I want the mean nearest-neighbour distance of Al2CuRu (Cmmm) to come to 2.5426 Å, within 0.0008 Å, and I search for the biaxial strain in the (100) plane that achieves this with PET-MAD-S 1.6 calculations in UPET. Runs are available at -1.5, -1, -0.5 and 0 % and at no other setting.

The first calculation is at 0 %. It gives 2.5543 Å.

With the value too high, I look at what we know: stretching a crystal usually moves its atoms apart. This points me to -0.5 %, and that run gives 2.5487 Å.

I fit a straight line to the last two runs and read off about -1.04 %. The run at -1 %, the nearest available setting, gives 2.5432 Å.

Close enough: the search finishes here, after three runs in total.